At which biaxial strain in the (001) plane does the density of SiGe3Sn2N8 (Cm) come to 6.49 g/cm³, within 0.01 g/cm³? To answer this, PBEsol calculations are run in VASP at several settings. The set of settings for which runs can be carried out is fixed to 0, +0.5, +1 and +1.5 %.

A first run is made at 0 %. It gives 6.56 g/cm³. A result that is too high can be corrected with a known relation, namely that stretching a crystal usually lowers its density. Following it, the search continues at +1 %, which gives 6.46 g/cm³. The last two results define a straight line that reaches the target at about +0.70 %. Since the closest setting available is +0.5 %, the next run uses it and gives 6.51 g/cm³. The target of 6.49 g/cm³ lies between the results for +0.5 % and +1 %, which are neighbouring settings, but neither result is within the tolerance. The closest is +0.5 %, with 6.51 g/cm³. A straight line between the two results reaches the target at about +0.70 %.